**Ge2SiN4 (Cc): density against pressure**

Target: density of Ge2SiN4 (Cc) at 5.442 g/cm³ ± 0.020 g/cm³. Variable: pressure. Method PET-MAD-S 1.6, program UPET 0.3.1. Runs are available only at 0, 4, 8 and 16 GPa.

Initial setting 0 GPa, result 5.116 g/cm³. The result is too low, and pressure raises the density. That points to 8 GPa, which was run next and gives 5.284 g/cm³. A line through the last two results gives about 15.5 GPa. Nearest setting is 16 GPa, result 5.441 g/cm³. This is within the tolerance around the target of 5.442 g/cm³, so the search ends here after three runs.